Which of these 13 crystals that contain tantalum has a formation energy of −2.524 eV/atom, within 0.100 eV/atom? We find out by calculating one candidate after another with WC in SIESTA.

The table lists the mean nearest-neighbour distance of every candidate, taken from earlier calculations.

```
candidate           mean nearest-neighbour distance (Å)
TaNb2VN4 (Pmm2)                                  2.1622
K2TaNbO6 (Fm-3m)                                 2.1581
Ta3Nb2C5 (C2/m)                                  2.2202
TaNb3 (Fm-3m)                                    2.8441
Hf3Ta5Si8 (Pm)                                   2.5178
TaNbAg2O6 (R-3)                                  2.0700
Ta2W2CN3 (Fmm2)                                  2.1991
TaFeGePbO6 (F-43m)                               2.1384
Ta2NbVO10 (Amm2)                                 1.8190
Ta3Pt5W2 (P4/mmm)                                2.7649
TaNb (CsCl type)                                 2.8452
Sr2TaBiO6 (Amm2)                                 2.0894
TaWTe3S (Pm)                                     2.6694
```

Earlier results for crystals that contain tantalum show that those with a larger mean nearest-neighbour distance mostly have a higher formation energy. That guides the choice here. Starting with TaNb, we get a formation energy of 0.002 eV/atom. Since that is too high, we pick a crystal with a smaller mean nearest-neighbour distance, namely Sr2TaBiO6 at 2.0894 Å. It gives −2.531 eV/atom. That matches the target of −2.524 eV/atom, so this crystal is the one, found after two runs.